This section determines the strain along [010] under uniaxial stress at which HfO2 (Pnma) attains a band gap of 3.80 eV, with a tolerance of 0.02 eV. All runs use rMGGAC in VASP 6.6.1. A separate relaxation with r2SCAN supplied the crystal structures. Runs are possible at -3, -2, -1 and 0 % and at no other setting.

A first calculation at 0 % gives 4.04 eV.

The opening run sat at one end of the range of settings. Its value is too high. This leaves only the settings on one side. The search continues with -1 %, which yields 3.93 eV.

The last two runs define a straight line. It meets the target at roughly -2.2 %, so the next run is at -2 %. The value is 3.81 eV.

This lies within the tolerance. The search ends here.